Here the search runs over 12 crystals that contain selenium: the aim is a band gap of 0.559 eV, within 0.070 eV, and each candidate is calculated on its own with rev-vdW-DF2 in CP2K. The crystal structures had already been relaxed with r2SCAN before these calculations were made. For every candidate, the mean atomic mass is known in advance:

| candidate | mean atomic mass (u) |
|---|---|
| Sn4PbTe4Se (I4/mmm) | 127.14 |
| TaCu3Se2S2 (Cmm2) | 74.21 |
| TaCu3Se4 (P-43m) | 85.93 |
| Zn3Te2Se (P3m1) | 88.39 |
| Cd3Te2Se (P3m1) | 111.90 |
| Zn6Cd6TeSe2S9 (P31m) | 68.37 |
| TaCu3SeS3 (R3m) | 68.34 |
| Zn6Cd6Te2SeS9 (P31m) | 70.39 |
| LiInSe2 (Pna2_1) | 69.93 |
| Ge3Sn2Te4Se (R3m) | 104.47 |
| ZnSnPbSe4 (I-4) | 101.02 |
| Hg5TeSeS3 (Imm2) | 130.57 |

Looking at earlier results for crystals that contain selenium, a higher mean atomic mass generally comes with a smaller band gap. This trend, limited to crystals that contain selenium, shapes the search.

1. The first candidate is Sn4PbTe4Se, with a band gap of 0.000 eV.
2. The result falls short, pointing to a crystal with a lower mean atomic mass. We take Cd3Te2Se, at 111.90 u, and obtain 0.163 eV.
3. From the last two results, the linear estimate is a mean atomic mass of about 74.88 u. TaCu3Se2S2 comes nearest among those not yet tried, with 74.21 u, and gives 1.706 eV.
4. A linear estimate from the two latest results places the target at about 102.23 u in mean atomic mass. ZnSnPbSe4, at 101.02 u, is the closest remaining candidate, giving 0.602 eV.

That settles it: this is the crystal that meets the target of 0.559 eV.